This section determines the pressure at which the lattice parameter c of ZrMoS4 (Cmmm) equals 3.416 Å to within 0.002 Å, using r2SCAN calculations in VASP 6.6.1. Calculations can be carried out only at 0, 1, 2 and 3 GPa.

At 0 GPa, the first calculation yields 3.455 Å.

The current value is too high. It is known that pressure usually shortens the lattice parameters. The search therefore moves to 1 GPa, which yields 3.442 Å.

From a linear estimate based on the last two runs, the target lies at about 3.0 GPa. The next run is therefore made at 3 GPa, the nearest available setting, and gives 3.417 Å.

This value meets the target of 3.416 Å within the tolerance, and no further run is needed.